## Adjustment of the volume per atom of ZrMoN2 (P-3m1) by biaxial strain in the (0001) plane

This entry records the search for the biaxial strain in the (0001) plane at which the volume per atom of ZrMoN2 (P-3m1) reaches 10.88 Å³, within 0.01 Å³. Each run is a PBEsol calculation performed in GPAW 26.7.0. Calculations are available only at the following settings: 0, +0.5, +1 and +1.5 %.

The first run, at 0 %, gives 10.80 Å³.

So far the result is too low. It is known that stretching a crystal usually gives it more volume. The search therefore moves to +1 %, which yields 10.96 Å³.

Linear estimation from the two latest results suggests a setting of about +0.50 %. The nearest one available, +0.5 %, returns 10.88 Å³.

The deviation from the target is within the tolerance, and the search stops here.